Which strain along [010] under uniaxial stress brings the density of NiRuWMo (Pmm2) to a set value?

The task is to find the strain along [010] under uniaxial stress at which NiRuWMo (Pmm2) has a density of 13.372 g/cm³, within 0.009 g/cm³. Calculations with AM05 in SIESTA provide the answer. You can run the calculation only at -1.6, -0.8, 0, +0.8 and +1.6 %.

The search begins at +0.8 %, which gives 13.290 g/cm³. So far the result is too low. We know that stretching a crystal usually lowers its density. This tells us which side to search, and the next run uses -0.8 %, which gives 13.378 g/cm³. With this result the search is complete.